A target band gap among crystals that contain sulfur

Task: find, among 11 crystals that contain sulfur, a crystal whose band gap is 3.725 eV (tolerance 0.200 eV). Method: HSE03, program: VASP, one candidate per run. The geometries come from an earlier relaxation with r2SCAN+D3(BJ). The candidates, with their known mean atomic mass:

```json
[
  {"candidate": "Sn4TeSe4S3 (P3m1)", "mean atomic mass (u)": 85},
  {"candidate": "Cu2WS4 (I-42m)", "mean atomic mass (u)": 63},
  {"candidate": "BeS (wurtzite)", "mean atomic mass (u)": 21},
  {"candidate": "Ga4SeS3 (Cm)", "mean atomic mass (u)": 57},
  {"candidate": "TiSn2Se2S4 (P3m1)", "mean atomic mass (u)": 63},
  {"candidate": "WSnSeS3 (P3m1)", "mean atomic mass (u)": 80},
  {"candidate": "BeS (zinc blende)", "mean atomic mass (u)": 21},
  {"candidate": "BeS (P-3m1)", "mean atomic mass (u)": 21},
  {"candidate": "TiSn2Se5S (P3m1)", "mean atomic mass (u)": 79},
  {"candidate": "Bi4Te3S3 (R3m)", "mean atomic mass (u)": 131},
  {"candidate": "W4TeSe4S3 (P3m1)", "mean atomic mass (u)": 106}
]
```

Earlier results for crystals that contain sulfur show that those with a higher mean atomic mass mostly have a smaller band gap. This guides the choice of the next candidate. The search begins with Ga4SeS3, which gives 2.127 eV. To raise the result, BeS (zinc blende) is taken next, with a lower mean atomic mass of 21 u. It gives 3.845 eV. This is the crystal that was looked for. The search took two runs.